We sought, among 9 crystals of space group Pa-3 that contain tellurium, a crystal with a Young's modulus of 212.36 GPa to within 6.00 GPa. Candidates were calculated one after another with PBEsol using VASP.

As a starting point, the table below lists the volume per atom of each candidate as obtained in earlier calculations.

```
candidate,volume per atom (Å³)
OsTe2,21.79
PdTe2,23.69
PtTe2,23.85
MgTe2,28.58
RuTe2,21.59
FeTe2,19.65
RhTe2,22.15
NiTe2,20.95
CdTe2,30.09
```

For crystals of space group Pa-3 that contain tellurium, earlier results indicate that the Young's modulus is mostly lower where the volume per atom is larger. The search made use of this relation.

1. The calculation for PdTe2, taken first, gives 76.96 GPa.
2. The value lies below the target. The next candidate, NiTe2, has a smaller volume per atom of 20.95 Å³ and gives 106.95 GPa.
3. As the result falls short of the target, we turned to a crystal with a smaller volume per atom, namely FeTe2 (19.65 Å³), which yields 213.33 GPa.

As this value matches the target within the tolerance, the search ends with this crystal, after three runs in total.